Among 10 crystals that contain lanthanum, we want one whose formation energy comes to -2.629 eV/atom, within 0.080 eV/atom. The calculations use SevenNet-0 in SevenNet, one candidate at a time.

The table below lists the mean atomic mass of each candidate, which we already know.

| candidate | mean atomic mass (u) |
|---|---|
| LaPtSi (I4_1md) | 120.7 |
| LaY4N5 (R-3m) | 56.5 |
| LaYCu2O4 (C2/m) | 52.4 |
| La2TiRuO6 (P4/mmm) | 52.3 |
| Cs2LiLaF6 (Fm-3m) | 52.6 |
| La2ScAlO6 (P4/mmm) | 44.6 |
| CsLaTi2O6 (P4/mmm) | 46.4 |
| LaZrNO2 (Pmma) | 55.2 |
| LaAg2SbSe2O2 (P4mm) | 83.3 |
| LaZnGa (P-6m2) | 91.3 |

Earlier results tell us something useful about crystals that contain lanthanum: when the mean atomic mass is higher, the formation energy is mostly higher as well. This guides which candidate we pick.

1. For CsLaTi2O6, the first one we try, the formation energy is -2.963 eV/atom.
2. The value is below the target. We move to a higher mean atomic mass and pick LaY4N5, with 56.5 u, which gives -1.639 eV/atom.
3. A linear estimate based on the last two results points to a mean atomic mass of about 48.9 u. We pick La2TiRuO6, whose mean atomic mass of 52.3 u is nearest among the remaining crystals, and get -2.656 eV/atom.

That is the crystal we wanted. The search ends here.